## Finding a crystal with a given ionisation energy among films that contain magnesium

Using PBE in VASP 6.6.1, we look through 11 films that contain magnesium one by one for an ionisation energy of 4.3 eV, within 0.1 eV. The crystal structures were relaxed beforehand with PBEsol.

The table below lists the band gap for each candidate, taken from earlier calculations.

```
candidate,crystal structure,film,band gap (eV)
MgZnCdTe3(10-10),P6_3mc,11.6 Å,1.610
Mg3H2Cl2F2(100),–,"7 Å, F at the surface",4.711
MgV2O6(110),C2/m,6.5 Å,2.557
MgSiN2(110),I-42d,11.4 Å,2.692
MgZn4S5(100),I-4,17.1 Å,1.675
Mg2Si2SO5(100),–,"12 Å, S at the surface",2.545
MgO2(11-20),R-3m,7.9 Å,2.265
MgZnCdO3(010),Cm,10.0 Å,1.311
MgSnS2(001),–,"10 Å, Sn at the surface",0.677
MgZnPI(11-20),P3m1,8.5 Å,1.645
LiMgN(001),Pnma,7.5 Å,0.149
```

Previous results for films that contain magnesium point to a trend: a larger band gap mostly comes with a higher ionisation energy. The search follows this trend. For MgV2O6(110), the first candidate, the calculated ionisation energy is 7.5 eV. Since the value is too high, a crystal with a smaller band gap comes next. That is LiMgN(001), at 0.149 eV, and it yields 2.8 eV. The linear estimate from the last two results is a band gap of about 0.918 eV. The closest remaining candidate is MgSnS2(001), at 0.677 eV, which gives 4.2 eV. That makes this the crystal we were after, and the search is complete.